To determine at which biaxial strain in its plane the band gap of Al5Ga3Te4Se4 (single layer) comes to 1.41 eV (within 0.02 eV), we performed a series of PBE calculations with CP2K. All calculations were carried out on structures that had been relaxed beforehand using PBEsol. Runs can be carried out only at -1.6, -0.8, 0, +0.8 and +1.6 %, with no intermediate settings.

We began at -1.6 %, which yields 1.10 eV. With the first run placed at one end of the range of settings and its result too low, all remaining candidates lie on a single side. Among them, 0 % comes next, and it gives 1.27 eV.

According to a linear estimate from the last two runs, the target is reached at about +1.32 %. At +1.6 %, the closest available setting, we find 1.41 eV. With this result inside the tolerance, the search stops, having taken three runs in total.